For FeSe2 (Pnnm), the strain along [001] under uniaxial stress that brings the uniaxial stress to -2.49 GPa within 0.50 GPa was sought through calculations with LDA in GPAW. Results can be obtained at -2, -1, +1 and +2 %, and at no other settings.

A first run was made at -2 % and gave -4.78 GPa. Because more stretching needs more tensile stress, a value that is too low indicates on which side the next setting should lie. Accordingly, +1 % was tried, with a result of 2.30 GPa. By a linear estimate, the target is reached at about -1.0 %. The run at the nearest setting, -1 %, yielded -2.38 GPa. The value agrees with the target of -2.49 GPa within the tolerance, and the search was therefore stopped after three runs.